## Adjustment of biaxial strain in the (0001) plane toward a set in-plane stress for GaInAs2 (P3m1)

This search sought the biaxial strain in the (0001) plane giving GaInAs2 (P3m1) an in-plane stress of -0.814 GPa, within 0.200 GPa. All runs used MACE-MPA-0 with MACE 0.3.16. Runs were possible only at -1.6, -0.8, +0.8 and +1.6 %.

Run 1 was made at +0.8 % and gave 0.876 GPa.
The last value came out too high. As more stretching needs more tensile stress, the appropriate side was clear, and -0.8 % produced -0.930 GPa.
The result fell inside the tolerance, so no further runs were made. The search took two runs.
Interpolating between runs, exactly -0.814 GPa would have been reached at about -0.697 %.